The candidates are 13 crystals that contain potassium, and the target is a volume per atom of 22.78 Å³, within 0.60 Å³. Calculations with PBE+D3(BJ) in GPAW 26.7.0 treat them one at a time.

The search can draw on the mean atomic mass, which is known for every candidate:

```
candidate      structure  mean atomic mass (u)
KP2          cubic Laves                    34
KF             rock salt                    29
K2CaH2I2          P4/mmm                    53
KClO4              F-43m                    23
KBr            rock salt                    60
KZn2Al2           I4/mmm                    45
K2CaH2Cl2         P4/mmm                    27
K2CaH2Br2         P4/mmm                    40
K2Sn2O3             R-3m                    52
K2Pb3C3O9F2     P6_3/mmc                    48
KGaSeS              P3m1                    55
KSn2         cubic Laves                    92
K2ZnH2Br2         P4/mmm                    44
```

Within crystals that contain potassium, those with a higher mean atomic mass have mostly shown a larger volume per atom in earlier results, and the selection follows this rule.

For KP2, the first candidate, the result is 19.21 Å³. With the result below the target, the search moves to a higher mean atomic mass and takes K2ZnH2Br2 (44 u), which gives 22.77 Å³. This crystal meets the target of 22.78 Å³, so the search ends after two runs.